## Finding the biaxial strain in the (0001) plane that gives ZnGeN2 (R-3m) the desired strain normal to the plane

At which biaxial strain in the (0001) plane does the strain normal to the plane of ZnGeN2 (R-3m) come to 0.684 %, within 0.090 %? The question was answered with PET-OMat-S calculations carried out in UPET. Runs are available at -2.4, -1.2, +1.2 and +2.4 % and at no other settings, which means the setting in question can only be one of these.

The search begins at +1.2 %, where the result is -0.458 %. It is known that a crystal that is stretched in a plane usually gets thinner across it. With the current value too low, this pointed the search toward -1.2 %, and the run there gave 0.493 %. Since the step was in the right direction yet too small, the next setting, -2.4 %, lies further on. It gives 0.953 %. The settings -2.4 % and -1.2 % sit next to each other and their results enclose 0.684 %, but both fall outside the tolerance. Of the two, -1.2 % comes closest, at 0.493 %. A straight line drawn between the results meets the target at roughly -1.7 %.